The question to be answered is at which pressure the mean nearest-neighbour distance of VSi5C6 (P-4m2) reaches 1.873 Å, within 0.001 Å. It is answered by calculations with PBEsol in SIESTA. It is assumed that runs are possible at 0, 2.5, 5, 7.5 and 10 GPa and at no other settings.

A first run is made at 0 GPa, and a value of 1.900 Å is obtained.

It is known that pressure usually brings the atoms closer together. With the current value too high, the setting is therefore moved to 5 GPa, and 1.886 Å is obtained.

A straight-line estimate from the last two runs gives approximately 9.6 GPa. The nearest possible setting, 10 GPa, is taken, and a value of 1.873 Å results.

The target of 1.873 Å is thus met within the tolerance, and the search is complete after three runs.

In the table that follows, the runs are reproduced in the sequence in which they were carried out.

```
pressure (GPa)  mean nearest-neighbour distance (Å)
0                                             1.900
5                                             1.886
10                                            1.873
```